## Matching a target volume per atom in TiC (rock salt) by varying the share of Ti replaced by Nb

The question here is at which share of Ti replaced by Nb the volume per atom of TiC (rock salt) reaches 10.738 Å³, within 0.060 Å³. We answer it with r2SCAN calculations in the unnamed code. The available settings for this search are 0, 25, 50, 75 and 100 %, so the answer has to be taken from these alone.

At 100 %, the starting point, the result is 11.252 Å³. The starting setting was at one end of the range, and the value it produced is too high. This leaves only settings on one side to try. We therefore continue with 75 %, which yields 11.003 Å³. A straight line through the last two runs reaches the target at about 48 %. The nearest available setting is 50 %, which gives 10.735 Å³. The search is therefore complete after three runs.